The task is to find which of 10 crystals of space group P4/mmm has a mean nearest-neighbour distance of 2.8198 Å, within 0.0500 Å. The mean nearest-neighbour distance is calculated for one candidate at a time, with PBE in GPAW 26.7.0.

The following list gives the known mean atomic mass for all candidates.

\begin{tabular}{lr}
\hline
candidate & mean atomic mass (u) \\
\hline
InSb & 118.29 \\
MgRu & 62.69 \\
Ba2ZrTiO6 & 50.97 \\
InBi & 161.90 \\
TiCoGe2 & 63.02 \\
BaHfAl2O6 & 46.58 \\
GePb3S4 & 102.81 \\
Mn2FeSnC & 59.29 \\
Sr2HfSnO6 & 56.84 \\
MgCuPCl & 38.57 \\
\hline
\end{tabular}

For crystals of space group P4/mmm, earlier results indicate that the mean atomic mass and the mean nearest-neighbour distance mostly rise together, with a higher mean atomic mass going with a larger mean nearest-neighbour distance. We let this guide the search.

Beginning with Ba2ZrTiO6, we find a mean nearest-neighbour distance of 2.2037 Å.

That is too low, so the next candidate should have a higher mean atomic mass: GePb3S4, with 102.81 u, which gives 2.8418 Å.

That is the answer: GePb3S4, with a value of 2.8418 Å, meets the target of 2.8198 Å, found after two runs.